A crystal with a maximum zone-centre phonon frequency without LO shift of 752.1 cm⁻¹, within a tolerance of 20.0 cm⁻¹, is sought among 11 crystals of three elements. Calculations are performed one crystal at a time, with PBE in VASP.

Values of mean nearest-neighbour distance from earlier calculations are given for all candidates in the following table.

```json
[
  {"candidate": "NbCo2Ru (P4/mmm)", "mean nearest-neighbour distance (Å)": 2.63},
  {"candidate": "Ca2NF (P-3m1)", "mean nearest-neighbour distance (Å)": 2.46},
  {"candidate": "LiTaO3 (R3c)", "mean nearest-neighbour distance (Å)": 1.96},
  {"candidate": "MgHfO3 (R3c)", "mean nearest-neighbour distance (Å)": 2.04},
  {"candidate": "KBiS2 (R-3m)", "mean nearest-neighbour distance (Å)": 2.96},
  {"candidate": "PbTiO3 (cubic perovskite)", "mean nearest-neighbour distance (Å)": 2.15},
  {"candidate": "ZnSn2S3 (P3m1)", "mean nearest-neighbour distance (Å)": 2.52},
  {"candidate": "Pt2SiGe (Pmc2_1)", "mean nearest-neighbour distance (Å)": 2.45},
  {"candidate": "Al2CoNi (I4/mmm)", "mean nearest-neighbour distance (Å)": 2.48},
  {"candidate": "Ag2PdO2 (Immm)", "mean nearest-neighbour distance (Å)": 2.15},
  {"candidate": "Al2CoRu (P4/mmm)", "mean nearest-neighbour distance (Å)": 2.53}
]
```

For crystals of three elements, earlier results indicate that the maximum zone-centre phonon frequency without LO shift is mostly lower where the mean nearest-neighbour distance is larger. The candidates are chosen on this basis.

The search begins with KBiS2, giving 243.7 cm⁻¹. As the last result is too low, PbTiO3, with a smaller mean nearest-neighbour distance (2.15 Å), was calculated next and gave 462.1 cm⁻¹. To bring the value up, the next pick had a smaller mean nearest-neighbour distance. It was LiTaO3, whose mean nearest-neighbour distance was 1.96 Å, and the result was 885.9 cm⁻¹. A linear estimate from the last two points places the target near a mean nearest-neighbour distance of 2.02 Å. The closest remaining candidate is MgHfO3, at 2.04 Å, which yielded 743.0 cm⁻¹. This is within the tolerance of the target, so this crystal is the one sought, and the search was ended after four runs.